The target here is a mean nearest-neighbour distance of 2.4276 Å for ZnSe (P6_3mc), accepted within 0.0009 Å. Runs at different values of the strain along [11-20] under uniaxial stress are calculated with PET-MAD-S 1.6+D3(BJ) in UPET 0.3.1 until one meets it. Only the settings -2.4, -1.6, -0.8 and 0 % can be computed.

The first run, at 0 %, gives 2.4387 Å. Because stretching a crystal usually moves its atoms apart, and the value so far is too high, the workflow moves to -0.8 %. This run gives 2.4341 Å.

A linear estimate from the last two results places the target near -1.93 %. The next run is therefore at -1.6 %, the closest setting available, and it gives 2.4296 Å. The direction was right, and the next run goes further along it, to -2.4 %. The result there is 2.4253 Å. No available setting meets the tolerance. The neighbouring settings -2.4 % and -1.6 % give results on either side of 2.4276 Å, and of the two, -1.6 % comes closest with 2.4296 Å. Interpolating linearly between them places the target near -1.97 %.

All of the runs from the steps above are collected here in the order they were carried out.

```json
[
  {"strain (%)": 0, "mean nearest-neighbour distance (Å)": 2.4387},
  {"strain (%)": -0.8, "mean nearest-neighbour distance (Å)": 2.4341},
  {"strain (%)": -1.6, "mean nearest-neighbour distance (Å)": 2.4296},
  {"strain (%)": -2.4, "mean nearest-neighbour distance (Å)": 2.4253}
]
```